The aim is to find, among 13 crystals that contain germanium, a crystal whose volume per atom is 27.12 Å³ to within 0.60 Å³. Candidates are calculated one after another using r2SCAN in the unnamed code.

The mean atomic mass of each candidate is already known and is listed below.

```
candidate	structure	mean atomic mass (u)
SrGe2	P6/mmm	77.63
MgTi2GeO6	R3	28.87
Nb3CoPd2Ge3	Amm2	85.38
ScZn2Ge2	I4/mmm	64.20
GeSe2	I-42d	76.86
Ta2GeSn	P-6m2	138.31
SrCa2Ga3Ge3H3	R3	49.82
GeSb	Pmna	97.19
Ti4InGeC2	P-6m2	50.37
GeTe	NiAs type	100.11
Si3Ge3Sn2	P3m1	67.45
SiGe4C3	Pmm2	44.33
GeSnTe2	C2/m	111.63
```

Earlier results for crystals that contain germanium show that those with a higher mean atomic mass mostly also have a larger volume per atom. This relation guides the choice of the next candidate.

Calculation begins with ScZn2Ge2, which gives 17.52 Å³.

Since the value falls short of the target, the next candidate has a higher mean atomic mass. This is GeTe (100.11 u), which yields 27.27 Å³.

This is the crystal that was sought, and the search ends here.